This memo tracks a search over 10 crystals with the rock-salt structure. Target density: 7.16 g/cm³, within 0.20 g/cm³. Runs use MS2 in VASP, one crystal at a time.

Candidates and their known mean atomic mass:

| candidate | mean atomic mass (u) |
|---|---|
| ZrN | 52.6 |
| KCl | 37.3 |
| YN | 51.5 |
| TaN | 97.5 |
| CaO | 28.0 |
| SnTe | 123.2 |
| LaN | 76.5 |
| AgF | 63.4 |
| YS | 60.5 |
| VN | 32.5 |

For crystals with the rock-salt structure, earlier results show a trend: those with a higher mean atomic mass mostly have a higher density. The search uses this.

1. The first run is on YN. It gives 5.87 g/cm³.
2. Too low, so we look for a higher mean atomic mass. AgF has 63.4 u. It gives 7.11 g/cm³.

Result accepted: AgF, with 7.11 g/cm³. Total: two runs.